Ba3SrTa2O9 (P6_3/mmc): reaching a set band gap by adjusting biaxial strain in the (10-10) plane

The question for Ba3SrTa2O9 (P6_3/mmc) is at which biaxial strain in the (10-10) plane its band gap reaches 3.83 eV, within 0.01 eV. I am answering it with PBEsol calculations in VASP 6.6.1. Runs are possible only at -2.4, -1.6, -0.8 and 0 %, so the answer has to come from these settings.

At 0 % I get 3.91 eV.

Since the first value, taken at one end of the available settings, was too high, the remaining candidates all lie on a single side. Next comes −0.8 %, and it gives 3.89 eV.

The last step went the right way but not far enough, so I moved on to −2.4 %, which gives 3.83 eV.

This is within the tolerance, so I stopped the search after three runs.